We ask at which strain along [1-100] under uniaxial stress the band gap of Ga2TeSe (P-6m2) reaches 0.779 eV, within 0.010 eV, and answer this with HSE06@PBE calculations in GPAW. The geometries were taken from an earlier relaxation with PBE+D3(BJ). It should be kept in mind that the calculations were restricted to -3, -2, -1 and 0 %.

Starting at 0 %, the result is 0.681 eV.

Starting from an end setting, the search obtained a value below the target, so only settings on the opposite side remain under consideration. Of these, -2 % is taken next and gives 0.860 eV.

From a linear estimate based on the last two runs, the target should lie near -1.1 %. A run at the nearest available setting, -1 %, gives 0.773 eV.

The value falls within the tolerance, and the search stops here, having used three runs.